At what biaxial strain in the (100) plane does Cu3Ag3Sn2 (Pmm2) reach an in-plane stress of 0.471 GPa, to within 0.200 GPa? Calculations with r2SCAN in the unnamed plane-wave code can settle this. The settings available are -1.5, -0.75, +0.75 and +1.5 %. No other values can be run.

I started at -1.5 %, which gives -2.019 GPa. At this point the result is too low. The physics helps here: more stretching needs more tensile stress. So +0.75 % is the sensible next step, and it returns 0.573 GPa. That meets the target within the tolerance, and the search ends here. Interpolated between the runs, the setting for exactly 0.471 GPa is about +0.661 %.